**Mg2ZnCdO4 (R-3m): determination of the pressure that yields a target c-axis lattice thermal conductivity at 300 K**

This section describes a search for the pressure that brings the c-axis lattice thermal conductivity at 300 K of Mg2ZnCdO4 (R-3m) to 6.2 W/(m K), with a tolerance of 0.2 W/(m K). All runs use PBEsol in VASP. No setting other than 0, 5, 10 and 15 GPa can be used in a run.

At 0 GPa, a value of 4.8 W/(m K) is obtained in the first run.

Because the first run was placed at the end of the available range and its value was too low, the search is restricted to the settings on one side. The next run uses 10 GPa, and 7.7 W/(m K) is obtained.

From a linear estimate based on the last two results, the target is expected near 4.8 GPa. The closest setting that can be used is 5 GPa, where 6.2 W/(m K) is obtained.

This result is accepted as within the tolerance, and the search is concluded.